For Sc2Zn2P2C (P-6m2), we look for the biaxial strain in the (0001) plane that brings the volume per atom to 16.17 Å³, within 0.05 Å³. Each run uses PBE in VASP 6.6.1. The runs are limited to -3.6, -2.4, -1.2 and 0 %, and nothing in between.

The first run, at 0 %, gives 17.17 Å³. Right now we are too high. Here the physics helps: stretching a crystal usually gives it more volume. That points us to −2.4 %, which gives 16.48 Å³. The linear estimate from the last two runs puts the target at about −3.5 %. So we go to −3.6 %, the nearest setting we have, which gives 16.14 Å³. That is within the tolerance, so we stop here after three runs.